Searching crystals of space group P3m1 for a target density

One at a time, 13 crystals of space group P3m1 are calculated with rSCAN in VASP until one gives a density of 6.560 g/cm³ within 0.200 g/cm³. Known values of mean atomic mass for all candidates are given in the following table.

```
candidate     mean atomic mass (u)
ZnBeSe2                      58.08
LaAlO3                       42.78
CaZnSe2                      65.85
Zn2Hg2Te2SeS                112.27
Si3Ge                        39.22
TaGe2B                       84.25
Si4Sn5C7                     49.37
ZnSiN2                       30.37
In2NiSn                     101.76
ScAl2InN4                    33.72
ScIn2N3                      52.77
Ga2InAs3                     79.84
Al3SbAs2                     58.76
```

For crystals of space group P3m1, earlier results show that a higher mean atomic mass mostly goes with a higher density. This trend guides the choice of the next candidate.

The first candidate, LaAlO3, gives a density of 5.298 g/cm³. Next is CaZnSe2, whose mean atomic mass of 65.85 u is higher. Its result is 3.828 g/cm³. For CaZnSe2, the value departs from the target despite the guidance from mean atomic mass. Other factors evidently matter, and the search goes on. Since the value is too low, Zn2Hg2Te2SeS is tried next, having a higher mean atomic mass of 112.27 u. It yields 6.612 g/cm³. This crystal is the one sought, and the search ends after three runs.